# Heat capacity at 300 K of TiB2 (P6/mmm) as a function of share of Ti replaced by Nb

Question: at which share of Ti replaced by Nb does the heat capacity at 300 K of TiB2 (P6/mmm) reach 15.4 J/(K·mol of atoms), within 0.1 J/(K·mol of atoms)? We answer this with PET-OMAD-S calculations in UPET 0.3.1. The list of possible settings is fixed: 0, 33.3, 66.7 and 100 %. Runs at other settings are not possible.

We start at 66.7 %. The result is 16.1 J/(K·mol of atoms). The result lies above the target. A second run at 100 % should show the direction. It gives 16.9 J/(K·mol of atoms). A straight line through the last two runs reaches the target at about 38 %. The nearest available setting is 33.3 %, which gives 15.5 J/(K·mol of atoms). This value is close enough to the target of 15.4 J/(K·mol of atoms). The search took three runs.